For AlGa6InN8 (P-42m), the task is to find the biaxial strain in the (001) plane at which the mean nearest-neighbour distance equals 1.946 Å to within 0.001 Å. The runs below are PBEsol calculations done in VASP. You may choose only among -1, -0.5, 0, +0.5 and +1 %, since no other settings can be run.

At +1 %, the first run gives a value of 1.949 Å.

We know that stretching a crystal usually moves its atoms apart. With the current value too high, this points to +0.5 % as the next setting, which gives 1.947 Å. Since this is close enough to 1.946 Å, the search is complete.